# Search over biaxial strain in the (001) plane for a chosen minimum direct gap in C (diamond)

Runs with vdW-DF-cx in VASP are used to find the biaxial strain in the (001) plane at which C (diamond) has a minimum direct gap of 4.6 eV, to within 0.1 eV. Calculations are available only at the following settings: 0, +1.2, +2.4 and +3.6 %.

Starting at +1.2 %, the result is 5.3 eV. That exceeds the target, but one point alone does not indicate which way to go. A second run at +2.4 % gives 5.0 eV.

Drawing a straight line through the last two results gives about +4.0 % for the target. The run is made at +3.6 %, the nearest available setting, and yields 4.7 eV. That is close enough to 4.6 eV, and no further runs are made. In total three runs were needed.